**Worked exercise: searching films that contain gallium for a given ionisation energy**

The task is to find, among 8 films that contain gallium, a crystal with an ionisation energy of 7.225 eV, within 0.080 eV. The ionisation energy is computed for one candidate after another, using rev-vdW-DF2 in VASP 6.6.1. The geometries used here come from an earlier relaxation with PBEsol. The table lists the band gap of each candidate. These values come from earlier calculations.

| candidate | crystal structure | film | band gap (eV) |
|---|---|---|---|
| Sc2GaN3(10-10) | P-3m1 | 8.1 Å | 0.822 |
| Ga2O3(0001) | R-3c | 9.0 Å | 2.884 |
| GaAs(110) | zinc blende | 16.1 Å | 0.743 |
| AlGa2As3(100) | Imm2 | 10.1 Å | 0.744 |
| LuGaO3(001) | C2/m | 17.9 Å | 1.653 |
| GaAlN2(11-20) | P3m1 | 9.4 Å | 2.275 |
| GaP(110) | – | 10 Å, P at the surface | 0.920 |
| Y2ScGaN4(010) | Cm | 8.1 Å | 0.591 |

Among films that contain gallium, a larger band gap mostly goes with a higher ionisation energy. This is known from earlier results. It helps us choose the next candidate.

1. The first candidate is Sc2GaN3(10-10). Its ionisation energy comes out as 4.480 eV.
2. This is too low. So we choose a crystal with a larger band gap: Ga2O3(0001), with 2.884 eV. It gives 7.202 eV.

This lies within the tolerance. The search therefore stops at this crystal.